# A wanted transverse speed of sound within a set of crystals that contain hafnium

The task is to find, among 13 crystals that contain hafnium, one whose transverse speed of sound is 4.597 km/s to within 0.070 km/s. Each candidate is calculated in turn with MACE-MPA-0 in MACE 0.3.16. To guide the search we use the mean atomic mass, already known for each candidate and listed below.

```
candidate,structure,mean atomic mass (u)
HfWSnC,R3m,123
Hf3NbO8,C2/m,63
Ba2ZrHfO6,P4/mmm,64
HfTaCo4Ge4,Cmmm,89
Zr5Hf3N8,P3m1,69
Ba3Zr2HfO9,P-3m1,61
NaLiLa2Hf4O12,P1,61
HfSi2GeO8,Pmm2,36
HfNiGe2,Pmn2_1,96
La4ZrHf3O14,R-3m,64
Zr2HfN3,P2/m,67
HfSnO3,cubic perovskite,69
KScHf2O6,C2/m,54
```

Earlier results for crystals that contain hafnium show that those with a higher mean atomic mass mostly have a lower transverse speed of sound. We use this to guide the choice. We start with HfWSnC. Its transverse speed of sound is 2.224 km/s. We fell short, so next comes KScHf2O6, whose mean atomic mass of 54 u is lower. Its result is 2.828 km/s. Since we are below the target, we move to a lower mean atomic mass. The candidate is HfSi2GeO8 (36 u), and it gives 4.591 km/s. That is within the tolerance, so this crystal is the one we wanted.